**Finding the strain along [0001] under uniaxial stress that gives Ti2AlW2C3 (P3m1) a desired transverse strain**

We next determine the strain along [0001] under uniaxial stress that gives Ti2AlW2C3 (P3m1) a transverse strain of 0.277 %, within 0.050 %, through a series of PET-OMAD-S calculations in UPET. Runs are available at -2, -1, +1 and +2 % and at no other settings.

The first run, at +1 %, gives -0.238 %.

The value so far is too low. Since a crystal that is stretched in one direction usually shrinks across it, the next run moved to -1 %, which gave 0.261 %. The result falls within the tolerance, so this setting is the one we keep.